Target: an electron affinity of 1.08 eV, within 0.10 eV, among 10 films with (010) faces. Calculations run one candidate at a time, with PBEsol+D3(BJ) in GPAW. Before these runs, all structures were relaxed using PBEsol. Each candidate and its band gap, computed earlier:

| candidate | crystal structure | film | band gap (eV) |
|---|---|---|---|
| Ca2BrF3(010) | – | 7 Å, Br at the surface | 5.150 |
| Al3InAs4(010) | Cm | 10.2 Å | 0.761 |
| Ca2HF3(010) | – | 7 Å, H at the surface | 4.656 |
| Li5BrCl4(010) | Immm | 7.7 Å | 5.043 |
| In3SbAsP(010) | Imm2 | 4.4 Å | 1.037 |
| CaH2(010) | Pnma | 7.1 Å | 2.959 |
| ZnCd2SeS2(010) | Imm2 | 18.2 Å | 1.325 |
| GeTe2O6(010) | P2_1/c | 13.7 Å | 2.373 |
| NaLiH4N2(010) | Fdd2 | 8.4 Å | 2.338 |
| Ga2InAsP2(010) | Imm2 | 8.0 Å | 0.798 |

Earlier results for films with (010) faces show that those with a larger band gap mostly have a smaller electron affinity. This guides the choice.

1. The first candidate is Ga2InAsP2(010). Its electron affinity comes out as 4.17 eV.
2. The value lies above the target. A larger band gap is called for, and Ca2HF3(010), at 4.656 eV, gives 1.05 eV.

This is the crystal sought, and the search ends.